The aim is to find, among 11 crystals that contain nitrogen, a crystal whose band gap comes to 0.472 eV within 0.100 eV. The band gap of one candidate at a time is calculated with PBEsol in GPAW with local orbitals. The crystal structures used here had already been relaxed with r2SCAN before these calculations were run.

Before any calculation of the target property, the mean atomic mass of every candidate was already available, as listed below.

| candidate | structure | mean atomic mass (u) |
|---|---|---|
| ZrHf5N6 | P-6m2 | 88.98 |
| Al3B3SbP2N3 | P31m | 28.26 |
| ZnSnN2 | Pna2_1 | 53.03 |
| BeSiN2 | I-42d | 16.28 |
| Sc2In2N3F3 | C2 | 41.86 |
| BeSiN2 | Pca2_1 | 16.28 |
| CoN | zinc blende | 36.47 |
| AlBPN | P3m1 | 20.69 |
| AlBSbN | P3m1 | 43.39 |
| Al3B3Sb2PN3 | P31m | 35.82 |
| ZnSnN2 | P3m1 | 53.03 |

Among crystals that contain nitrogen, earlier results indicate that a higher mean atomic mass mostly goes with a smaller band gap, so the search was steered by the mean atomic mass of each candidate.

For Al3B3Sb2PN3, the first crystal tried, the result is 0.000 eV. Since the value lies below the target, the search moves to a lower mean atomic mass and takes Al3B3SbP2N3 (28.26 u), which yields 0.530 eV. With this the search ended, since this crystal meets the target of 0.472 eV, after two runs in total.